This section describes a search among 10 crystals of two elements for a density of 8.33 g/cm³ (tolerance 0.50 g/cm³). Candidates were calculated sequentially with PET-OMat-S in UPET 0.3.1.

Known values of mean atomic mass for the candidates are collected in the table below.

| candidate | mean atomic mass (u) |
|---|---|
| CuPt (Pmmn) | 129 |
| SnPb (zinc blende) | 163 |
| Ni3Pt (Cu3Au type) | 93 |
| Co7Cu3 (P3m1) | 60 |
| LiAg (P3m1) | 57 |
| W5Mo (C2/m) | 169 |
| TiO2 (P6_222) | 27 |
| Ru3W (Pmmm) | 122 |
| CoAs (NiAs type) | 67 |
| Al6In (C2/m) | 40 |

Previous results for crystals of two elements show a general tendency for the density to be higher when the mean atomic mass is higher, and candidates were chosen with this in mind.

The first candidate is TiO2, for which the density comes out at 2.18 g/cm³.

Since the result is too low, a candidate with a higher mean atomic mass was selected, namely Ni3Pt (93 u), which gives 12.72 g/cm³.

A straight line through the last two results puts the target at a mean atomic mass of about 66 u. Of the remaining candidates, CoAs comes closest (67 u), and it gives 8.00 g/cm³.

Its value matches the target of 8.33 g/cm³ within the tolerance, so this is the crystal being looked for.